### Looking for the right formation energy among crystals that contain caesium

Which of 11 crystals that contain caesium has a formation energy of −1.9483 eV/atom, within 0.0200 eV/atom? We calculate the formation energy with LDA in the unnamed plane-wave code, one candidate at a time.

We start from the mean nearest-neighbour distance of each candidate, which earlier calculations provide. The values are collected below.

| candidate | structure | mean nearest-neighbour distance (Å) |
|---|---|---|
| Cs3TaO8 | I-42m | 1.8625 |
| CsPbBr2Cl | P4/mmm | 3.0603 |
| Cs2TiI5Br | I4mm | 2.9162 |
| CsK4 | C2/m | 4.3451 |
| Cs2CdPbBr6 | Pmm2 | 2.9405 |
| Cs2ZnPbBr6 | Pmm2 | 2.8130 |
| Cs2TiI2BrCl3 | Cm | 2.7159 |
| Cs2ZrI5Br | I4mm | 3.0162 |
| Cs2Pb2IBr2Cl3 | Pmm2 | 2.9963 |
| Cs2Pb2I2BrCl3 | Pmmm | 3.0802 |
| CsLiTaNbO6 | R3m | 1.9999 |

We pick candidates with one trend in mind. In earlier results for crystals that contain caesium, a larger mean nearest-neighbour distance mostly came with a higher formation energy.

We start with CsLiTaNbO6. Its formation energy is −2.7545 eV/atom. That is too low, so the next candidate should have a larger mean nearest-neighbour distance: Cs2ZnPbBr6, with 2.8130 Å. It gives −1.5000 eV/atom. The last two results, joined by a straight line, point to a mean nearest-neighbour distance of about 2.5224 Å. Among those left, Cs2TiI2BrCl3 is closest at 2.7159 Å. It gives −1.8384 eV/atom. The search ends here without a hit. The rule that guided it, combined with what we computed, points to a mean nearest-neighbour distance somewhere from 1.9999 Å to 2.7159 Å. There is no untried candidate in that interval, so we stop. For the record, the closest result was the one for Cs2TiI2BrCl3, at −1.8384 eV/atom.